### A search among crystals that contain fluorine for a chosen band gap

The question was which of 17 crystals that contain fluorine has a band gap of 1.8 eV, within 0.3 eV. The band gap had to be calculated with PBE0 in VASP for one candidate at a time. For the structures themselves, I relied on an earlier relaxation with PBEsol. Each candidate's mean atomic mass, known in advance, is given below:

```
candidate	structure	mean atomic mass (u)
Ba3In2O5F2	I4/mmm	63
NaIF2	R-3m	47
Cs2NiF6	Fm-3m	49
RbKAl2F8	Cmmm	28
SrF2	fluorite	42
CaHgF4	Cmmm	53
NaMnF4	Cmmm	26
CsGeI2F	P4/mmm	96
Cs2InAgF6	Fm-3m	60
BaAuTeF	P4/nmm	120
K9Te3H2F	P-3m1	50
NiF2	P4_2/mnm	32
BaSrF4	P4/mmm	50
CsTiTlF6	P3m1	55
CsKMnF6	F-43m	38
CsRbSnF6	P3m1	50
BaCuTeF	P4/nmm	87
```

Among crystals that contain fluorine, a higher mean atomic mass has mostly gone together with a smaller band gap in earlier results, and this guided the search. For NaIF2, the first candidate, the result was 4.6 eV. As the value was too high, I moved to Ba3In2O5F2, whose mean atomic mass of 63 u is higher. It gave 4.1 eV. That is too high, so I took a crystal with a higher mean atomic mass next: BaCuTeF, with a mean atomic mass of 87 u. It gave 2.6 eV. On a straight line through the two latest results, the target corresponds to a mean atomic mass of about 100 u. Among the remaining crystals, CsGeI2F is closest at 96 u. It gave 1.9 eV. This is the crystal sought. The search took four runs in total.